Calculations with LDA in GPAW tell us at which strain along [100] under uniaxial stress the volume per atom of MgZnCu (Imma) equals 14.261 Å³ within 0.010 Å³. Only the settings 0, +1.2, +2.4 and +3.6 % are available for a run, and the search stays within them.

A first run at 0 % returns 14.065 Å³. So far the value is too low. We know that stretching a crystal usually gives it more volume. This points to +1.2 % as the next setting, and it yields 14.168 Å³.

A straight line through the last two runs reaches the target at about +2.3 %. The nearest available setting is +2.4 %, and it gives 14.259 Å³. That is close enough to the target of 14.261 Å³, and the search ends here.